The question is which of 10 sheets that contain iodine reaches a minimum direct gap of 2.925 eV, with a tolerance of 0.080 eV. Candidates are calculated individually with PBE in CP2K.

The mean nearest-neighbour distance of each candidate is known from earlier calculations and is listed below.

| candidate | mean nearest-neighbour distance (Å) |
|---|---|
| ZnSnI4 | 2.9625 |
| HgGeI4 | 3.0567 |
| CdGeI4 | 3.0460 |
| NaGaI4 | 2.8757 |
| ZnGeI4 | 2.9321 |
| PbIBr | 3.1536 |
| GeIBr | 2.9125 |
| LaBiI6 | 3.1422 |
| LaScGeI2 | 3.0142 |
| PbI2 | 3.2943 |

In earlier results for sheets that contain iodine, the mean nearest-neighbour distance and the minimum direct gap mostly rise together: a larger mean nearest-neighbour distance comes with a larger minimum direct gap. This is used to select candidates.

LaScGeI2 is calculated first and gives 0.507 eV.

Since the value is below the target, a crystal with a larger mean nearest-neighbour distance is chosen next. This is PbI2 (3.2943 Å), which gives 2.884 eV.

This crystal is the one that was looked for, and the search ends here.